**Finding a target lattice parameter b for InS (single layer) by varying the share of S replaced by Te**

At which share of S replaced by Te does the lattice parameter b of InS (single layer) reach 11.106 Å, within 0.020 Å? We answer this with calculations using PBE in Quantum ESPRESSO. Runs are available at 0, 25, 50, 75 and 100 % and at no other settings.

A first calculation at 75 % yields 11.365 Å. That is too high. With one run we cannot yet tell which way to go, so we try 50 % next and get 11.264 Å. A straight line through the last two runs reaches the target at about 11 %. The nearest available setting is 0 %, which gives 11.113 Å. This is within the tolerance of the target, so the search ends here after three runs.